Calculations at the PBEsol level with VASP were used to find the biaxial strain in the (001) plane for which the density of LaIrSi3 (I4mm) equals 7.65 g/cm³ to within 0.02 g/cm³. Only the settings -2, -1, 0, +1 and +2 % could be sampled in the calculations.

At -1 %, a value of 7.85 g/cm³ was obtained.

The value obtained so far was too high. Since stretching a crystal usually lowers its density, the search moved to +1 %, which gave 7.66 g/cm³. The deviation from the target of 7.65 g/cm³ is smaller than the tolerance, and the search was stopped at this point.